We have 13 crystals that contain sulfur and want one with a density of 4.50 g/cm³, allowing 0.20 g/cm³. Calculations with PBE in CP2K are made for one candidate at a time. Each candidate's mean atomic mass is already available. The table below collects these values.

```
candidate           mean atomic mass (u)
Sb3S4 (P6_3/m)                      70.5
RbLaZr2S6 (P4/mmm)                  59.9
Au2SnS3 (Cc)                       101.5
CaZrS3 (R32)                        45.5
CdHgTeS (Pmm2)                     118.2
NaLi2AgS2 (P-4m2)                   34.8
MgZnCd2TeS3 (Pm)                    67.3
YTaS2 (R-3m)                        83.5
ZrSnS4 (Cmmm)                       56.4
CrReS6 (P4/m)                       53.8
WCS (C2/m)                          76.0
CaPb3Se2S2 (R-3m)                  110.5
PbBi2Te2S2 (I-4m2)                 134.9
```

A useful guide comes from earlier results for crystals that contain sulfur. Those with a higher mean atomic mass mostly have a higher density, so we pick candidates with this in mind.

The search opens with NaLi2AgS2. Its density is 3.00 g/cm³.

The value lies below the target. Moving to a higher mean atomic mass, we calculate ZrSnS4, whose mean atomic mass is 56.4 u, and get 3.91 g/cm³.

A straight line through the last two results puts the target at a mean atomic mass of about 70.4 u. Among the crystals left, Sb3S4 comes nearest, with 70.5 u, and it gives 4.52 g/cm³.

The result for Sb3S4, 4.52 g/cm³, meets the target. Three runs were needed in all.